Here 9 crystals of space group I-4m2 are screened for a maximum zone-centre phonon frequency without LO shift of 739.2 cm⁻¹, with a tolerance of 7.0 cm⁻¹, by calculating one candidate after the other with MACE-MPA-0 in MACE 0.3.16. For all candidates the mean atomic mass is known in advance, as shown in the following table.

| candidate | mean atomic mass (u) |
|---|---|
| GaPbBiTe4 | 142 |
| Cd5Te4Se | 115 |
| ZnPb2Se2S | 112 |
| Mg3Se2S | 44 |
| FeCoB2 | 34 |
| Mg3Te2Se | 68 |
| Sc2GeS4 | 42 |
| AlGa4As4P | 64 |
| Si3Ge5Sn2 | 68 |

Earlier results for crystals of space group I-4m2 show that those with a higher mean atomic mass mostly have a lower maximum zone-centre phonon frequency without LO shift, which helps guide the choice of the next candidate.

First up is AlGa4As4P, with a result of 344.0 cm⁻¹. Being too low, this calls for a candidate with a mean atomic mass that is lower. FeCoB2, at 34 u, gives 739.4 cm⁻¹. That does it: FeCoB2 gives 739.4 cm⁻¹, found in two runs.